# Finding the pressure that gives TiC (rock salt) a target mean nearest-neighbour distance

I wanted to find the pressure at which TiC (rock salt) has a mean nearest-neighbour distance of 2.1377 Å, give or take 0.0010 Å, and used AM05 in VASP to get there. Keep in mind that I can only compute at 0, 2.5, 5 and 7.5 GPa.

My first run was at 0 GPa, which gives 2.1446 Å. At this point the value is too high. Since pressure usually brings the atoms closer together, I moved to 5 GPa, which gave 2.1317 Å. A linear estimate from the last two runs gives roughly 2.7 GPa, so the next run was at 2.5 GPa, the closest I can do, with 2.1380 Å. Since this is within the tolerance, I ended the search here.

For reference, this is the full list of runs, in the order they were done.

| pressure (GPa) | mean nearest-neighbour distance (Å) |
|---|---|
| 0 | 2.1446 |
| 5 | 2.1317 |
| 2.5 | 2.1380 |